**Search over biaxial strain in the (10-10) plane for the target in-plane stress of TeO3 (R-3c)**

For TeO3 (R-3c), the biaxial strain in the (10-10) plane is varied until the in-plane stress equals 2.6 GPa within 0.5 GPa. Each run is a PET-MAD-S 1.6 calculation in UPET. Calculations can be carried out for -1.6, -0.8, +0.8 and +1.6 % only, and at no other setting.

The first run, at +1.6 %, gives 4.5 GPa. Value so far: too high. Known behaviour: more stretching needs more tensile stress. Next setting: -0.8 %, result -2.4 GPa. By a linear estimate, the target lies at about +0.94 %. Running at the nearest available setting, +0.8 %, gives 2.3 GPa. This satisfies the tolerance, so no further runs are needed. Total: three runs.